# Which of the films with (100) faces reaches the wanted minimum direct gap

Which of 14 films with (100) faces has a minimum direct gap of 3.586 eV, within 0.100 eV? The minimum direct gap is calculated with PBEsol in Quantum ESPRESSO 7.5, one candidate at a time. Earlier calculations give the mean nearest-neighbour distance for each candidate, as listed below.

\begin{tabular}{lrrr}
\hline
candidate & crystal structure & film & mean nearest-neighbour distance (Å) \\
\hline
Sr2ZrTiO6(100) & I4/m & 5.6 Å & 2.0032 \\
NbGaO4(100) & C2/m & 17.9 Å & 1.8899 \\
InAlN2(100) & Pna2\_1 & 8.6 Å & 1.8937 \\
Cd2HgSe2S(100) & Imm2 & 4.3 Å & 2.5167 \\
ZrTiO4(100) & I-4m2 & 3.9 Å & 1.8936 \\
BaSrZr2O6(100) & I-42m & 8.7 Å & 2.1301 \\
NbAlO4(100) & C2/m & 5.8 Å & 1.8421 \\
Sc2InN3(100) & C2/m & 14.4 Å & 2.1936 \\
ScAlO3(100) & C2/m & 18.5 Å & 1.8293 \\
Hg3SeS2(100) & I-4m2 & 4.2 Å & 2.4831 \\
Cs2IF(100) & P4/mbm & 4.4 Å & 3.0001 \\
MgCd4Se5(100) & I-4m2 & 4.3 Å & 2.5476 \\
LiSiNO(100) & Pca2\_1 & 7.8 Å & 1.6889 \\
LaInO3(100) & Pnma & 5.9 Å & 2.1350 \\
\hline
\end{tabular}

In films with (100) faces, as earlier results show, the minimum direct gap mostly falls as the mean nearest-neighbour distance rises: a larger mean nearest-neighbour distance goes with a smaller minimum direct gap. This guides the search. Cd2HgSe2S(100) is calculated first. The result is 1.498 eV. The value lies below the target, so the next candidate needs a smaller mean nearest-neighbour distance. InAlN2(100), with 1.8937 Å, gives 1.203 eV. The result for InAlN2(100) moved away from the target, against the rule of thumb. So the mean nearest-neighbour distance is not all that counts. The search goes on. Since the value is too low, LiSiNO(100) is chosen next for its smaller mean nearest-neighbour distance, 1.6889 Å. It gives 3.599 eV. The result meets the target value 3.586 eV. This crystal is the one sought, found after three runs.